Using r2SCAN in VASP, we search for the share of Cd replaced by Mg at which the lattice parameter c of ZnCd4Se2S3 (Imm2) comes to 4.030 Å, allowing a deviation of 0.005 Å. We can run the calculation only at 0, 37.5, 50, 87.5 and 100 %.

A first calculation at 0 % returns 4.136 Å. An extreme setting starts the search, and its result exceeds the target. This leaves candidates on one side only. Among them, 37.5 % comes next and gives 4.092 Å. A straight line through the last two runs reaches the target at about 90 %. The nearest available setting is 87.5 %, and it gives 4.043 Å. The last change points the right way without reaching the target, so we push on to 100 %. There we find 4.031 Å. This lies within the tolerance, and the search ends after four runs.